At which biaxial strain in the (0001) plane does the density of HfSiC2 (R3m) reach 7.455 g/cm³, within 0.020 g/cm³? This section answers the question with PBEsol calculations in GPAW. Calculations are available only at -2, -1, 0, +1 and +2 %.

A first calculation at 0 % yields 7.345 g/cm³.

So far the value is too low. It is known that stretching a crystal usually lowers its density. The next run accordingly used -1 % and obtained 7.454 g/cm³.

This lies within the tolerance, and the search ends after two runs.